What pressure puts the mean nearest-neighbour distance of ZrO2 (fluorite) at 2.2016 Å? Within 0.0007 Å is good enough. We try settings one by one with rigid-ion Morse in LAMMPS 22 Jul 2025. We can't pick any setting we like. We can run at 0, 1.5, 3 and 6 GPa, and only there.

First run: 0 GPa. Result: 2.2053 Å.

The last value was too high. We know pressure usually brings the atoms closer together. That tells us the side to search. 1.5 GPa is next, and it gives 2.2017 Å. That is close enough to 2.2016 Å. The search is done after two runs.